This search covers 9 crystals that contain selenium. The target is a formation energy of -0.71 eV/atom, within 0.05 eV/atom. PET-MAD-S 1.6 calculations in UPET are run for one candidate at a time.

The following table gives the mean atomic mass of all candidates. These values were available before the search.

| candidate | structure | mean atomic mass (u) |
|---|---|---|
| Zn4Te2SeS | P3m1 | 78.47 |
| Cd5Se2S3 | R3m | 81.62 |
| ZnHg2TeSe2 | Immm | 125.35 |
| Ca3GeSe4 | Pm-3m | 63.59 |
| Cd4Se3S | Pmmm | 89.83 |
| SrMgSe2 | R-3m | 67.47 |
| Cd2TeSe | R-3m | 107.85 |
| ZnGaAgSe3 | Cm | 79.98 |
| ZnCd2HgTe2Se2 | Pc | 112.99 |

Among crystals that contain selenium, a higher mean atomic mass mostly goes with a higher formation energy. The search uses this rule to choose the next candidate.

We start with Cd2TeSe. The calculation gives -0.52 eV/atom. Too high, so we move to a lower mean atomic mass. The candidate is Cd4Se3S, at 89.83 u. The calculation yields -0.68 eV/atom. The tolerance is met by this crystal. The search took two runs in total.